This section describes a search: at which biaxial strain in the (100) plane does the strain normal to the plane of GaInO3 (Cm) come to -4.18 %, within 0.50 %? The calculations were done with PET-OMAD-S, using UPET. We can run the calculation at -3, -1.5, +1.5 and +3 %, and at no other setting.

At +1.5 %, the first calculation gives -2.03 %. The result so far is too high, and a crystal that is stretched in a plane usually gets thinner across it. On that basis the search continues with +3 %, which returns -3.86 %. With this result inside the tolerance, the search is complete. It took two runs in total.